### Screening of crystals of space group Pm for effective hole mass

Which of 10 crystals of space group Pm has an effective hole mass of 1.18 mₑ, to within 0.02 mₑ? To answer this, the effective hole mass is calculated for individual candidates in turn, using LDA in GPAW. Earlier calculations provide the minimum direct gap for each candidate. These values are given in the following table.

| candidate | minimum direct gap (eV) |
|---|---|
| Zn5CdHg2Te8 | 0.5 |
| BaSrTe2O6 | 1.9 |
| KTlH4N2 | 1.5 |
| Si2GeN4 | 3.9 |
| Mg3Cd4HgTe8 | 0.8 |
| Al3InP4 | 1.6 |
| Al3InN4 | 2.3 |
| HfPtSe2S2 | 0.6 |
| Al3InAs4 | 1.2 |
| Na2TeH2O | 1.7 |

Among crystals of space group Pm, a larger minimum direct gap has in earlier results mostly gone with a larger effective hole mass. The choice of candidates is guided accordingly.

For HfPtSe2S2, the first candidate, the calculated effective hole mass is 0.61 mₑ. Since the result falls short of the target, the next candidate should have a larger minimum direct gap. This is Al3InN4 (2.3 eV), which gives 0.73 mₑ. The result lies below the target, so Si2GeN4 is taken next because of its larger minimum direct gap of 3.9 eV. It gives 1.17 mₑ. This crystal meets the target of 1.18 mₑ within the tolerance and is the one sought.